Band gap of crystals of space group R3c that contain sulfur: locating a target value

Search among 8 crystals of space group R3c that contain sulfur for a band gap of 0.405 eV, within 0.070 eV. Each candidate is calculated separately with LDA, using Quantum ESPRESSO. The geometries come from an earlier relaxation with PBEsol.

The mean atomic mass is already known for each candidate and is listed below.

| candidate | mean atomic mass (u) |
|---|---|
| Li3BiS3 | 46.57 |
| Ag3AsS3 | 70.67 |
| Au3AsS3 | 108.86 |
| Na3AsS3 | 34.30 |
| Cu3SbS3 | 58.37 |
| Ag3SbS3 | 77.36 |
| Na3SbS3 | 40.99 |
| Au3SbS3 | 115.55 |

Earlier results for crystals of space group R3c that contain sulfur show that those with a higher mean atomic mass mostly have a smaller band gap. This guides the choice of the next candidate.

Cu3SbS3 is calculated first and gives 0.685 eV. The last result is too high, so the next candidate has a higher mean atomic mass: Ag3AsS3, with 70.67 u. It gives 0.781 eV. Ag3AsS3 breaks the rule of thumb: its result is further from the target. Other factors than the mean atomic mass matter here. The search continues. To lower the result, Ag3SbS3 is taken next, with a higher mean atomic mass of 77.36 u. It gives 0.385 eV. The tolerance is met, and the search ends with this crystal.